## How to set the biaxial strain in the (001) plane so that InBiO3 (Pnma) reaches a chosen minimum direct gap

We want the biaxial strain in the (001) plane at which InBiO3 (Pnma) has a minimum direct gap of 2.407 eV, give or take 0.006 eV. The runs below use PBE in VASP. Only the following settings are available for the runs: 0, +1, +2 and +3 %.

At 0 % the result is 2.448 eV.

Too high on the first try, and that try was already at one end of the range. So the remaining candidates all lie on one side, and the next run uses +2 %, giving 2.368 eV.

The linear estimate through the last two runs is about +1.0 %. Running the nearest setting, +1 %, gives 2.408 eV.

That meets the target within the tolerance, and the search ends here.